## A search among crystals of two elements for a chosen maximum zone-centre phonon frequency without LO shift

Which of 16 crystals of two elements has a maximum zone-centre phonon frequency without LO shift of 421.2 cm⁻¹, within 10.0 cm⁻¹? To find out, I calculated the maximum zone-centre phonon frequency without LO shift of the candidates one at a time with MACE-MPA-0 in MACE 0.3.16.

From earlier calculations, the mean nearest-neighbour distance of every candidate is already known. The values are as follows.

```
candidate   structure  mean nearest-neighbour distance (Å)
FeSn2          P4/mmm                                 2.75
Ag3Mo           Fm-3m                                 2.85
Co8Pt          I4/mmm                                 2.46
In3Au2          P-3m1                                 2.87
Ta3Re7           P3m1                                 2.75
TaNb           P4/mmm                                 2.75
V2N            rutile                                 1.96
MnFe5           P-3m1                                 2.46
SiSn             C2/c                                 2.50
Ni3Cu      Cu3Au type                                 2.51
InFe5            Cmmm                                 2.49
ZrSi             Cmmm                                 2.72
Ni5Pd3           P2/m                                 2.56
Si13Ge            R3m                                 2.37
Ta3Pd           Pm-3n                                 2.65
VSi2             Fddd                                 2.47
```

For crystals of two elements, earlier results indicate that the maximum zone-centre phonon frequency without LO shift is mostly lower where the mean nearest-neighbour distance is larger. The choice of candidates followed this.

Starting with In3Au2, I obtained a maximum zone-centre phonon frequency without LO shift of 120.5 cm⁻¹. This value is too low. A smaller mean nearest-neighbour distance was called for, so I chose Si13Ge, at 2.37 Å, which gave 420.4 cm⁻¹. That result identifies the crystal I was looking for, and no further candidates were examined.